## Finding the biaxial strain in the (0001) plane that gives Ti3Nb2V2N7 (R3m) a chosen volume per atom

For Ti3Nb2V2N7 (R3m), the task is to locate the biaxial strain in the (0001) plane that gives a volume per atom of 9.617 Å³, with a tolerance of 0.010 Å³. The runs are done with PET-MAD-S 1.6 in UPET. It is worth keeping in mind that the runs are limited to a fixed set of settings, namely 0, +0.75, +1.5 and +2.25 %.

The search begins at +0.75 %, where the value is 9.686 Å³. As stretching a crystal usually gives it more volume, and the present value is too high, the search moves towards 0 %. With this setting we obtain 9.621 Å³. The result therefore meets the target of 9.617 Å³ within the tolerance, and we end the search.